Screening crystals that contain zinc by minimum direct gap

Which of 14 crystals that contain zinc has a minimum direct gap of 0.508 eV, within 0.100 eV? Each candidate is calculated in turn. The calculations use PBEsol in GPAW. Relaxation of the structures was done first, with LDA. For all candidates, the mean atomic mass is known in advance. The values follow.

| candidate | structure | mean atomic mass (u) |
|---|---|---|
| MgZn2CdO4 | Pm | 41 |
| Zn3CdSe3S | R3m | 72 |
| MgZn3Hg2Se6 | P31m | 91 |
| MgZnO2 | P3m1 | 30 |
| Zn2SiGeN4 | P2_1 | 36 |
| Ca5ZnO6 | P-3m1 | 30 |
| ZnCd2Te2Se | Imm2 | 104 |
| Li3Zn2SbO6 | C2/m | 31 |
| Zn3TeS2 | P3m1 | 65 |
| TiZnTeO6 | Cm | 37 |
| MgZn2CdO4 | P3m1 | 41 |
| Cs2ZnS2 | Ibam | 79 |
| Mg5ZnO6 | P-3m1 | 24 |
| TiZnMoO6 | Cm | 34 |

Among crystals that contain zinc, a higher mean atomic mass mostly goes with a smaller minimum direct gap. Earlier results show this. The choice of candidate follows from it.

Ca5ZnO6 is calculated first. Its minimum direct gap is 3.575 eV.

The result is too high. Next comes MgZn3Hg2Se6, with a higher mean atomic mass of 91 u. Its value is 0.593 eV.

MgZn3Hg2Se6 gives 0.593 eV. That meets the target of 0.508 eV. The search took two runs.